Here the goal is a volume per atom of 18.964 Å³ for Pt3Se4S2 (P-3m1), within 0.005 Å³, and the setting to vary is strain along [11-20] under uniaxial stress. All runs use PBE+D3(BJ) in VASP. Runs were only possible at -1.5, -0.75, 0, +0.75 and +1.5 %, so the answer is limited to those points.

The first run, at -1.5 %, gives 18.890 Å³. The value so far is too low. Since stretching a crystal usually gives it more volume, the next setting to try is 0 %, which gave 18.936 Å³. Based on a straight line through the previous two runs, about +0.91 % should do it. Running at +0.75 %, the nearest option, gives 18.964 Å³. With that, the target is met within tolerance and no further runs are needed.